In this section I look for the thickness of a film with (11-20) faces that brings the band gap of Hg2SeS (P3m1) to 1.024 eV, within 0.040 eV, with calculations done in the unnamed code at the PBEsol level. Only the settings 4.2, 6.4, 8.5 and 10.6 Å were available for the runs.

The search begins at 10.6 Å, where the result is 0.556 eV. A value below the target was obtained in the first run, which used a setting at one end of the range. The search is therefore continued on the one remaining side, with 6.4 Å. The result is 1.037 eV. This value is sufficiently close to the target, and so no further runs were needed.